We run the unnamed code with r2SCAN on InCuC2O6 (R-3) and change the pressure until the lattice parameter c lands on 15.4231 Å, within 0.0200 Å. Here the calculations cover 0, 1.5, 3 and 4.5 GPa and no other settings.

Our first try is at 0 GPa, and it comes out at 15.7197 Å. Right now we are too high. Here the physics helps: pressure usually shortens the lattice parameters. That points us to 1.5 GPa, which gives 15.5592 Å. If we draw a straight line through the last two points, it reaches the target near 2.8 GPa. We run the closest available setting, 3 GPa, and get 15.4131 Å. We are within the tolerance now, so we can stop. In total it takes three runs.

Let's put every run in one table, in the order we made them.

| pressure (GPa) | c (Å) |
|---|---|
| 0 | 15.7197 |
| 1.5 | 15.5592 |
| 3 | 15.4131 |